Goal: among 13 point defects in crystals that contain antimony, find one with a defect formation energy of 0.5 eV within 0.1 eV. Each candidate is calculated in turn with SevenNet-0+D3(BJ) using SevenNet.

Known values of the maximum shift of a host atom, from earlier calculations, for each candidate:

| candidate | crystal structure | defect | max. shift of a host atom (Å) |
|---|---|---|---|
| Al2Ga3BSb5As | Cm | B interstitial, cell of 25 atoms | 0.80 |
| SbI3 | P-31m | Li interstitial, cell of 25 atoms | 0.04 |
| Sb2Te2Se | R3m | Se vacancy, cell of 34 atoms | 0.10 |
| Bi3SbTe5S | Cm | Bi vacancy (site 3 of 3), cell of 29 atoms | 0.26 |
| In3SbAs2 | Cm | As-on-Sb antisite (site 2 of 2), cell of 24 atoms | 0.17 |
| BiSbTe2Se | R3m | Sb-on-Se antisite (6-fold site), cell of 30 atoms | 0.07 |
| Bi3SbTe6 | R3m | Te vacancy (site 2 of 6), cell of 29 atoms | 0.14 |
| GaInSb2 | P3m1 | Ga interstitial, cell of 37 atoms | 2.74 |
| InSbTe2Se | R3m | Sb vacancy, cell of 34 atoms | 0.15 |
| BiSb3Te5Se | R3m | Te-on-Sb antisite (site 2 of 3), cell of 30 atoms | 0.03 |
| Ba2AlSbO6 | P4/mmm | O vacancy (next to 1 Al and 1 Sb), cell of 29 atoms | 0.31 |
| BiSb3Te6 | R3m | Te vacancy (site 6 of 6), cell of 29 atoms | 0.14 |
| BiSbSe3 | R3m | Se vacancy (next to 3 Bi), cell of 34 atoms | 0.19 |

Earlier results for point defects in crystals that contain antimony show that those with a larger maximum shift of a host atom mostly have a higher defect formation energy. This guides the choice.

A first calculation, for the Te vacancy in BiSb3Te6, returns 1.2 eV.

With the value too high, the Te-on-Sb antisite in BiSb3Te5Se is tried next for its smaller maximum shift of a host atom of 0.03 Å. Result: 0.5 eV.

The search ends here, after two runs: this crystal meets the target, 0.5 eV.